### Screening crystals of four elements by mean nearest-neighbour distance

Which of 16 crystals of four elements has a mean nearest-neighbour distance of 1.86 Å, within 0.03 Å? The mean nearest-neighbour distance is calculated with LDA in SIESTA 5.4.2, one candidate at a time. For guidance, the mean atomic mass of each candidate is given here.

| candidate | structure | mean atomic mass (u) |
|---|---|---|
| AlGa2InSb4 | Pmm2 | 96.0 |
| Cd2Sn2As3P | C2 | 89.7 |
| Re4Te5SeS2 | P3m1 | 127.2 |
| Ba2ScNbO6 | Fm-3m | 50.9 |
| Y2ScAlO6 | R3 | 34.6 |
| ZnCdTeSe | P3m1 | 96.1 |
| NbMo3Se5S3 | Pm | 72.6 |
| Si2Sn2SO7 | Cm | 36.5 |
| ScInCu2O4 | P-3m1 | 43.9 |
| ZrTi2Pb3O9 | Cmmm | 63.5 |
| CuAu2Br2Cl | P3m1 | 108.8 |
| B3AsPN | P3m1 | 25.4 |
| Zr2HfWSi4 | Pm | 82.1 |
| CoNi2PdGe4 | Pm | 71.7 |
| GaBBiAs | R3m | 91.1 |
| ZrTaNbN3 | Imm2 | 67.9 |

For crystals of four elements, earlier results show mean atomic mass and mean nearest-neighbour distance mostly rising together. A higher mean atomic mass therefore points to a larger mean nearest-neighbour distance.

The first candidate is Si2Sn2SO7, with a mean nearest-neighbour distance of 1.74 Å. This is too low, so the next candidate has a higher mean atomic mass: Ba2ScNbO6, at 50.9 u. It gives 2.17 Å. By a linear estimate from the last two results, the target lies near a mean atomic mass of 40.5 u. The closest candidate left is ScInCu2O4 (43.9 u), which yields 1.88 Å. With this result, the crystal sought is found after three runs.